Search over share of Ni replaced by Pt for a wanted linear thermal expansion coefficient at 300 K of NiSi2 (fluorite)

Calculations with r2SCAN in VASP determine the share of Ni replaced by Pt that brings the linear thermal expansion coefficient at 300 K of NiSi2 (fluorite) to 9.4 ×10⁻⁶/K within 0.1 ×10⁻⁶/K. Of all settings, only 0, 25, 75 and 100 % can be used for runs.

Run 1 at 25 %: 9.7 ×10⁻⁶/K. Too high, direction unknown from one run. Second run at 0 % gives 9.9 ×10⁻⁶/K.

A straight line through the last two runs reaches the target at about 62 %. The nearest available setting, 75 %, gives 9.4 ×10⁻⁶/K. The search is complete after three runs, as this result lies within tolerance.

The runs described above, in order:

| share replaced (%) | linear thermal expansion at 300 K (×10⁻⁶/K) |
|---|---|
| 25 | 9.7 |
| 0 | 9.9 |
| 75 | 9.4 |